The mean nearest-neighbour distance of MoSe2 (single layer) should reach 2.548 Å within 0.001 Å. The biaxial strain in its plane is varied to find the point. Method: MACE-MPA-0+D3(BJ), program: MACE 0.3.16. The choice is limited to -2, -1, 0, +1 and +2 %. Runs at other settings are not possible.

Starting point: 0 %. Result: 2.535 Å. The value so far is too low. It is known that stretching a crystal usually moves its atoms apart. So the next setting is +2 %. It gives 2.548 Å. This is within the tolerance. The search ends here.